The task is to find, among 13 crystals that contain barium, a crystal with a mean nearest-neighbour distance of 2.1137 Å. The tolerance is 0.0200 Å. The calculations use r2SCAN+D3(BJ) in the unnamed plane-wave code, one candidate at a time.

The table below lists the mean atomic mass of each candidate. These values are already known.

| candidate | structure | mean atomic mass (u) |
|---|---|---|
| Ba2HfO4 | I4/mmm | 73.9 |
| Ba2SiGeN4 | I-4 | 53.9 |
| BaZnSO | Cmcm | 62.7 |
| Ba6GaN5 | P6_3/mcm | 80.3 |
| BaAgBi | P6_3/mmc | 151.4 |
| BaSrHf2O6 | Pmc2_1 | 67.8 |
| BaCaZr2O6 | Imm2 | 45.6 |
| BaSr3O8 | Immm | 44.0 |
| BaSrZn2S2O2 | Amm2 | 56.5 |
| BaBiClO2 | Cmcm | 82.8 |
| Ba2Sr2CaO5 | Cm | 57.0 |
| BaSnTeO2 | P4/mmm | 83.1 |
| BaSrTi2O6 | P4/mmm | 41.7 |

Within crystals that contain barium, crystals with a higher mean atomic mass mostly show a larger mean nearest-neighbour distance. This comes from earlier results. It guides which candidate we try.

BaBiClO2 is the first candidate. It gives a mean nearest-neighbour distance of 2.4985 Å. This result is too high. A crystal with a lower mean atomic mass is tried next. That is BaCaZr2O6, with a mean atomic mass of 45.6 u. It gives 2.1687 Å. This is above the target. A lower mean atomic mass should help. BaSrTi2O6 has a mean atomic mass of 41.7 u, and its result is 2.1200 Å. The result lies within the tolerance. So this is the crystal sought.